Which of the crystals that contain sodium reaches the target Young's modulus

The study searches 10 crystals that contain sodium for one with a Young's modulus of 22 GPa, within 4 GPa. We compute the Young's modulus for one candidate after another, using SevenNet-0 in SevenNet.

The table below lists the mean nearest-neighbour distance of every candidate from earlier calculations.

| candidate | mean nearest-neighbour distance (Å) |
|---|---|
| NaPbO2 (P4/mmm) | 2.28 |
| Na2Hf3Cl8 (R-3m) | 2.63 |
| NaBiTeSe (R3m) | 3.07 |
| NaLiAl2Si4O12 (C2) | 1.71 |
| Na2AlNiF7 (Imma) | 1.95 |
| NaInS (P4/mmm) | 2.71 |
| NaInO (P4/mmm) | 2.33 |
| NaNb2AgO6 (R3) | 2.02 |
| NaInSe (P4/mmm) | 2.88 |
| NaBi (P4/mmm) | 3.42 |

Among crystals that contain sodium, a larger mean nearest-neighbour distance mostly goes with a lower Young's modulus, according to earlier results. The search uses this to pick the next candidate. Our first calculation, on Na2Hf3Cl8, returns 43 GPa. Too high. The next candidate, NaInSe, has a larger mean nearest-neighbour distance (2.88 Å) and yields 16 GPa. A linear estimate from the last two results suggests a mean nearest-neighbour distance of about 2.82 Å. Among those left, NaInS is nearest, at 2.71 Å. Its result is 23 GPa. That meets the target of 22 GPa: NaInS gives 23 GPa, after three runs in total.